I searched for the shear strain between [100] and [010] that gives ScAlGa2N4 (Pm) a band gap of 4.43 eV, accepting a deviation of 0.01 eV. All runs used GLLB-SC with GPAW 26.7.0. The geometries used here come from an earlier relaxation with r2SCAN. Please keep in mind that only 0, +2.25, +4.5 and +6.75 % can be computed. Intermediate settings are not accessible.

At 0 %, the calculation gives 4.47 eV. An extreme setting was used first, and the value it produced is too high. The remaining options are all on one side, so the next run is at +4.5 %, with the result 4.33 eV. A straight line through the last two runs reaches the target at about +1.3 %. The nearest available setting is +2.25 %, which gave 4.43 eV. The result is within the tolerance, which ends the search after three runs.

All of the runs discussed so far are collected in the following table, in the sequence in which they were performed.

\begin{tabular}{lr}
\hline
strain (\%) & band gap (eV) \\
\hline
0 & 4.47 \\
4.5 & 4.33 \\
2.25 & 4.43 \\
\hline
\end{tabular}